## Finding the biaxial strain in the (001) plane that gives SiGeAs2Cl2 (C2) a target volume per atom

Using PBE+D3(BJ) in VASP 6.6.1, I searched for the biaxial strain in the (001) plane that gives SiGeAs2Cl2 (C2) a volume per atom of 29.724 Å³, within 0.030 Å³. My calculations cover 0, +0.75, +1.5 and +2.25 % and nothing else.

The first run, at +0.75 %, gives 29.484 Å³. The last result was too low. Since stretching a crystal usually gives it more volume, the target lies toward +2.25 %, and that run gave 29.966 Å³. From a straight line through the last two points, the target should lie at about +1.50 %. The closest setting I can use is +1.5 %, and it gives 29.706 Å³. This falls within the tolerance, so I ended the search.